## Strain along [001] under uniaxial stress as a control on the volume per atom of Zr2HfN3 (I4/mmm)

To determine the strain along [001] under uniaxial stress that gives Zr2HfN3 (I4/mmm) a volume per atom of 12.01 Å³ (within 0.01 Å³), I performed calculations with SevenNet-0 in SevenNet 0.13.0. The available data are limited to the settings -1.6, -0.8, 0, +0.8 and +1.6 %.

At 0 %, the starting point, the result is 12.10 Å³. The search has so far produced a value that is too high. As stretching a crystal usually gives it more volume, the setting to try next is -1.6 %. Its result is 12.01 Å³. The result falls within the tolerance, and two runs were enough to reach it.